The question for NbW2MoSi8 (Cmmm) is at which biaxial strain in the (100) plane its in-plane stress reaches 14.522 GPa, within 2.000 GPa. We answer it with PBEsol calculations in VASP. It is worth keeping in mind that the runs are limited to a fixed set of settings, namely -3, -1.5, +1.5 and +3 %.

We start at -1.5 % and obtain -9.112 GPa.

Our current result is too low. We know from physics that more stretching needs more tensile stress. This points to +1.5 % as the next setting, and the calculation gives 7.730 GPa.

The linear estimate from the last two runs is about +2.7 %. The nearest available setting is +3 %, and there the value is 14.217 GPa.

This result is close enough to the target of 14.522 GPa, and the search stops after three runs.

All of the runs discussed so far are collected in the following table in the order they were carried out.

| strain (%) | in-plane stress (GPa) |
|---|---|
| -1.5 | -9.112 |
| 1.5 | 7.730 |
| 3 | 14.217 |